## VSnSe2S2 (P3m1): density controlled by strain along [1-100] under uniaxial stress

Which strain along [1-100] under uniaxial stress gives VSnSe2S2 (P3m1) a density of 5.171 g/cm³, to within 0.004 g/cm³? PBE+D3(BJ) runs in GPAW 26.7.0 settle this. Only the settings -4.5, -3, -1.5 and 0 % are available for runs.

Starting at 0 %, the result is 5.146 g/cm³.
So far the value is too low, and stretching a crystal usually lowers its density. Hence the next run uses -1.5 %. Result: 5.171 g/cm³.
The result is close enough to 5.171 g/cm³, and the search is complete after two runs.